At which pressure does NaLaTi2O6 (P4/mmm) have a lattice parameter c of 7.7972 Å? Tolerance 0.0060 Å. Runs use r2SCAN in VASP 6.6.1. We can compute at 0, 2.5, 5, 7.5 and 10 GPa and at no other settings.

First calculation at 0 GPa gives 7.8267 Å. Value too high at this point. Pressure usually shortens the lattice parameters, so we try 2.5 GPa next. The run gives 7.7962 Å. This meets the target of 7.7972 Å. Done after two runs.